Goal: among 9 crystals that contain zinc, find one with a Young's modulus of 50.28 GPa (tolerance 1.00 GPa). Each candidate is calculated separately in UPET 0.3.1 at the PET-OMAD-S level. From previous calculations, the volume per atom of each candidate is listed below.

```
candidate	structure	volume per atom (Å³)
ZnBeTeSe	R3m	22.2
NaZn2	cubic Laves	17.8
ZnSiSb2	R3m	27.3
Mg3ZnTeSe2S	Amm2	25.8
Zn2Cd2HgSeS4	Cm	23.1
Zn3CdTe2SeS	Cm	25.6
Zn2TeSe	P3m1	25.2
Zn2SeS	P3m1	20.8
BaZn2P2	I4/mmm	20.5
```

Among crystals that contain zinc, a larger volume per atom mostly goes with a lower Young's modulus, according to earlier results. The choice follows this. Beginning with Zn2Cd2HgSeS4 gives 57.84 GPa. Since the value is too high, a crystal with a larger volume per atom is chosen next. This is Zn2TeSe, with 25.2 Å³, and it gives 64.82 GPa. For Zn2TeSe the value went the wrong way. The volume per atom alone does not decide the outcome. To bring the value down, ZnSiSb2 is chosen (volume per atom 27.3 Å³, larger). Result: 50.71 GPa. This crystal fits the target, and the search ends after three runs.